The target is a minimum direct gap of 0.951 eV, within 0.100 eV. The candidates are 12 crystals that contain gallium. Each is calculated in turn with r2SCAN in VASP 6.6.1. The volumes per atom below are taken from earlier calculations, one per candidate.

```
candidate	structure	volume per atom (Å³)
Sc2Al3GaN6	Amm2	9.6
Ga3Ru	P4_2/mnm	17.6
Al2GaN3	I-4m2	10.7
Al2Ga2SbAs2P	Aem2	23.6
GaIn3P4	P3m1	24.4
GaAl3N4	R-3m	8.5
ScGaCu2O4	Imm2	11.9
Ga4CdSb4Se	R3m	28.9
Ga4SbAs2P	Pm	23.6
Al3GaSb4	P-43m	29.4
GaIn3N4	Pc	14.5
Ga4SeC2S	I-4	16.4
```

Among crystals that contain gallium, a larger volume per atom mostly goes with a smaller minimum direct gap. Earlier results show this. We use it to pick the next candidate. Sc2Al3GaN6 is calculated first. Its minimum direct gap is 2.226 eV. The result lies above the target. So we move to a larger volume per atom. Ga3Ru, with 17.6 Å³, gives 0.914 eV. This crystal fits. The search is complete after two runs.